Matching a wanted net spin moment per atom within crystals that contain iron

The aim is to find, among 10 crystals that contain iron, one with a net spin moment per atom of 1.21 μB to within 0.07 μB. Each candidate is calculated in turn with vdW-DF-cx in VASP. The crystal structures had been relaxed with PBE before these calculations. Earlier calculations already provide the density of states near the Fermi level for every candidate, listed here.

```
candidate    structure  DOS within 0.2 eV of the Fermi level (states/eV per atom)
MnFe7N2         P4/mmm                                                      1.097
FeCoB2          Pmc2_1                                                      0.584
Ga2FeCo         Pmc2_1                                                      0.855
Fe2CoPd         P4/mmm                                                      0.762
Fe2NiCu         P4/mmm                                                      0.805
Al2FeCo         Pmc2_1                                                      0.876
FeCoC2          Pmc2_1                                                      0.581
FePb             P2_13                                                      1.168
Fe5Co2Ni2Pd     P4/mmm                                                      1.182
La2AlFeO6       P4/mmm                                                      0.279
```

Candidates are chosen using a trend seen in earlier results for crystals that contain iron. Those with a higher density of states near the Fermi level mostly show a larger net spin moment per atom. The first candidate is FeCoB2, and its net spin moment per atom comes out as 0.27 μB. The value is short of the target, so we pick Al2FeCo, whose density of states near the Fermi level is higher at 0.876 states/eV per atom. The calculation gives 0.55 μB. Since the value is below the target, we turn to FePb, with a higher density of states near the Fermi level of 1.168 states/eV per atom. It returns 1.20 μB. The result is close enough to 1.21 μB, and this crystal completes the search.